# Locating the strain along [11-20] under uniaxial stress that yields a desired volume per atom for CuCl (wurtzite)

Using GPAW with PBE, we search for the strain along [11-20] under uniaxial stress that brings the volume per atom of CuCl (wurtzite) to 20.039 Å³ within 0.008 Å³. No setting other than -3, -2, -1 and 0 % can be sampled.

A first calculation at 0 % returns 20.139 Å³. −2 % is chosen next because the value is too high and stretching a crystal usually gives it more volume. This run gives 20.040 Å³. The result is close enough to the target of 20.039 Å³, so no further runs are needed.